**Finding the pressure at which Zr3Hf2O10 (R-3m) reaches a target band gap**

This section determines which pressure brings the band gap of Zr3Hf2O10 (R-3m) to 3.49 eV within 0.01 eV, using PBE in Quantum ESPRESSO. Calculations are available only at 0, 2.5, 5, 7.5 and 10 GPa.

The first run, at 0 GPa, gives 3.41 eV. A value that is too low at the extreme setting of the range leaves only one direction open. The search continued with 2.5 GPa and obtained 3.44 eV.

A straight line through the previous two results crosses the target at about 6.7 GPa. Taking the nearest available setting, 7.5 GPa, yields 3.49 eV. This satisfies the tolerance around the target 3.49 eV, and the search concludes after three runs.